## Determination of the biaxial strain in the (001) plane that yields a prescribed volume per atom in Rb2K3Cl5 (C2/m)

The biaxial strain in the (001) plane at which the volume per atom of Rb2K3Cl5 (C2/m) reaches 26.775 Å³, within 0.060 Å³, is sought here by calculations with PBEsol in GPAW 26.7.0. The settings considered here are restricted to -2, -1, 0, +1 and +2 %.

The search is begun at 0 %, where 27.250 Å³ is found.

It is known that stretching a crystal usually gives it more volume. With the current value too high, the calculation was therefore repeated at −2 %, which yielded 26.772 Å³.

The target is thus reached within the tolerance, and the search was completed after two runs.

An exact value of 26.775 Å³ would correspond, by interpolation between the runs, to roughly −1.99 %.